Tuning the volume per atom of WMoSeS3 (Cm) by biaxial strain in the (100) plane

At which biaxial strain in the (100) plane does the volume per atom of WMoSeS3 (Cm) come to 18.861 Å³, within 0.080 Å³? We answer this with calculations using PET-OMat-S+D3(BJ) in UPET 0.3.1. Runs are possible only at -3, -1.5, 0, +1.5 and +3 %, and the search therefore stays within this set.

The first run, at 0 %, gives 18.054 Å³.

So far the value is too low. We know that stretching a crystal usually gives it more volume. The next run therefore uses +3 % and returns 18.829 Å³. This lies within the tolerance, and the search ends after two runs.